**The mean nearest-neighbour distance of Ag6AuPd (P4/mmm) as a function of strain along [001] under uniaxial stress, and where it meets the target**

At what strain along [001] under uniaxial stress does the mean nearest-neighbour distance of Ag6AuPd (P4/mmm) come to 2.825 Å, within 0.001 Å? Calculations with PBEsol in Quantum ESPRESSO 7.5 will settle this. It is worth stating the constraint explicitly: the only settings available for runs are -3, -2, -1 and 0 %.

A first run at 0 % yields 2.836 Å. The value so far is too high. Since stretching a crystal usually moves its atoms apart, the next setting should lie on the side this indicates, and so we take −1 %, which gives 2.832 Å. A straight line through the last two runs reaches the target at about −2.7 %. The nearest available setting is −3 %, and it gives 2.818 Å. If we draw a straight line through the last two points, it meets the target near −2.0 %. We take −2 %, the closest setting we have, and obtain 2.825 Å. That meets the tolerance, and we can stop after four runs.